The task was to find the strain along [0001] under uniaxial stress at which the transverse strain of Nb2Si3C5 (R3m) reached −0.63 %, within 0.06 %. This was answered with calculations using PET-OMAD-S in UPET. Calculations were possible only at -2, -1, +1 and +2 %, so the search was restricted to these settings.

We started at +1 %, which gave −0.33 %. The value at that point was too high. Since a crystal that is stretched in one direction usually shrinks across it, the next run used +2 %, which gave −0.63 %. That result was close enough to −0.63 %, so the search stopped after two runs.